Selecting from crystals that contain copper by mean nearest-neighbour distance

Which of 11 crystals that contain copper has a mean nearest-neighbour distance of 2.38 Å, within 0.03 Å? The mean nearest-neighbour distance is calculated with CHGNet 0.3.0 in the chgnet package, one candidate at a time. The mean atomic mass is already known for every candidate:

| candidate | mean atomic mass (u) |
|---|---|
| LaCuTeS (P2_1/c) | 90.5 |
| AlCuO2 (P6_3/mmc) | 30.6 |
| LaCuPO (P4/nmm) | 62.4 |
| CoCuAu2 (C2/m) | 129.1 |
| MnCuSb (half-Heusler) | 80.1 |
| NiCu3Ag2Sn2 (Amm2) | 87.8 |
| CdCo4CuO8 (F-43m) | 38.5 |
| InCu7O4 (P2/m) | 52.0 |
| Cu2OF2 (I4_1/amd) | 36.2 |
| Ni2CuSn (Amm2) | 74.9 |
| CuBiTeO (P4/nmm) | 104.0 |

The search relies on a trend seen in earlier results for crystals that contain copper. Those with a higher mean atomic mass mostly have a larger mean nearest-neighbour distance.

1. The first candidate is MnCuSb. Its mean nearest-neighbour distance comes out as 2.63 Å.
2. The result is above the target. A crystal with a lower mean atomic mass is next, InCu7O4 at 52.0 u, and it gives 1.90 Å.
3. A straight line through the last two results puts the target at a mean atomic mass of about 70.5 u. Of the remaining candidates, Ni2CuSn comes nearest, with 74.9 u, and gives 2.57 Å.
4. A straight line through the last two results reaches the target at a mean atomic mass near 68.4 u. Next is LaCuPO, closest at 62.4 u, which gives 2.37 Å.

The target of 2.38 Å is met by LaCuPO, at 2.37 Å. That took four runs.